For SiGe (C2/m), the minimum direct gap is to reach 0.39 eV, within 0.02 eV. The biaxial strain in the (100) plane needed for this is found with PBE calculations in GPAW. Runs are available only at -1.5, -0.75, 0, +0.75 and +1.5 %.

The first run, at -1.5 %, gives 0.75 eV. Too high a result at the end of the range leaves only one direction open. The first run gave such a result. The next run therefore uses 0 %. It yields 0.64 eV.

The last step went the right way, but not far enough. The next run is at +1.5 %, further on. It gives 0.39 eV. This meets the target of 0.39 eV within the tolerance. The search is complete.

Every run described so far appears in the table below, in the order in which it was done.

| strain (%) | minimum direct gap (eV) |
|---|---|
| -1.5 | 0.75 |
| 0 | 0.64 |
| 1.5 | 0.39 |